Finding a specified band gap among crystals that contain barium

This protocol describes a search through 10 crystals that contain barium for a band gap of 0.88 eV, within 0.20 eV. The candidates are calculated one by one with Quantum ESPRESSO 7.5 at the PBEsol level. The table below lists the formation energy of each candidate, known from earlier calculations.

| candidate | structure | formation energy (eV/atom) |
|---|---|---|
| BaCdAs2O7 | P-1 | -1.67 |
| Ba3CdF8 | Pm-3m | -3.41 |
| BaSrTi2O6 | P4mm | -3.25 |
| Ba2YNbO6 | Fm-3m | -3.20 |
| BaNbO3 | cubic perovskite | -2.97 |
| Ba2SrTi3O9 | Cmmm | -3.23 |
| BaLiF3 | cubic perovskite | -3.52 |
| Ba3Sn2B6O16 | P-1 | -2.47 |
| Ba3Zr2Nb2O12 | R-3m | -3.16 |
| Ba2TiSnO6 | Fm-3m | -2.77 |

The choice is guided by earlier results for crystals that contain barium. In those, crystals with a higher formation energy mostly show a smaller band gap. The first calculation, for BaNbO3, gives 0.00 eV. We are below the target and go to a lower formation energy: the calculation for BaLiF3, with a formation energy of -3.52 eV/atom, yields 6.59 eV. Joining the two latest results by a straight line, we expect the target near a formation energy of -3.04 eV/atom. We take Ba3Zr2Nb2O12, whose formation energy of -3.16 eV/atom is nearest, and obtain 2.16 eV. Here the search is closed with a negative result. The wanted crystal, aimed at 0.88 eV, should have a formation energy from -3.16 eV/atom to -2.97 eV/atom, judging by the guiding rule and the data at hand. No untried candidate has a formation energy there. Of all three runs, the one closest to the goal gave 0.00 eV for BaNbO3.